At which pressure does Al (fcc) reach a mean nearest-neighbour distance of 2.71 Å, within 0.01 Å? This is determined by calculations with PBEsol in Quantum ESPRESSO 7.5. The permitted settings are 0, 4, 8 and 16 GPa. No other values can be requested.

The search starts at 0 GPa, which gives 2.84 Å.
The current value is too high. Since pressure usually brings the atoms closer together, the next setting is 4 GPa, which gives 2.80 Å.
A straight line through the last two runs reaches the target at about 13.0 GPa. The nearest available setting is 16 GPa, which gives 2.71 Å.
The result matches 2.71 Å within the tolerance. The search ends after three runs.